Among 16 crystals that contain tungsten, we are looking for a density of states near the Fermi level of 0.31 states/eV per atom, within 0.02 states/eV per atom, calculating one candidate after another with r2SCAN in GPAW. Here is the mean atomic mass of each candidate, which we already know:

```
candidate,structure,mean atomic mass (u)
Zr2HfWSi4,Pm,82.14
WMoSi4,P4/mmm,65.36
CuPtW2,Pmm2,156.58
NbW2CN2,Amm2,83.44
VWSi4,Cmmm,57.85
WGe,WC type,128.24
Ta2NbWC4,P-6m2,85.84
TiCu6W,Pmm2,76.62
Ta2WN3,P-6,97.96
ZrHfWC,P-6m2,116.39
NbWSi3Ge,Cm,72.27
NbWMo,P3m1,124.23
ReW3,Immm,184.43
WAs,I4_1md,129.38
ZrW2N3,P-3m1,83.49
Co6WMo,P-6m2,79.17
```

Previous calculations on crystals that contain tungsten show a pattern: where the mean atomic mass is higher, the density of states near the Fermi level is mostly higher as well. This steers our choice. Our first calculation, for Co6WMo, gives 0.61 states/eV per atom. Too high. Going to a lower mean atomic mass, we tried VWSi4 (57.85 u) and got 0.30 states/eV per atom. With that, we have found the crystal we wanted, and no further candidates need checking.